# Setting the biaxial strain in the (001) plane to get the target mean nearest-neighbour distance for ScInN2 (P-4m2)

To see where the mean nearest-neighbour distance of ScInN2 (P-4m2) comes to 2.1051 Å within 0.0010 Å, I varied the biaxial strain in the (001) plane and calculated each case with PET-OMAD-S in UPET. Runs are possible only at -2, -1, 0, +1 and +2 %.

I started at 0 % and got 2.1095 Å.

The value so far was too high. Since stretching a crystal usually moves its atoms apart, I knew which side to go to, and the next run at -2 % gave 2.0997 Å.

From a linear estimate based on the last two results, the target should lie near -0.9 %. I ran the closest available setting, -1 %, and got 2.1045 Å.

That falls within the tolerance, so I did not need further runs. It took three runs in all.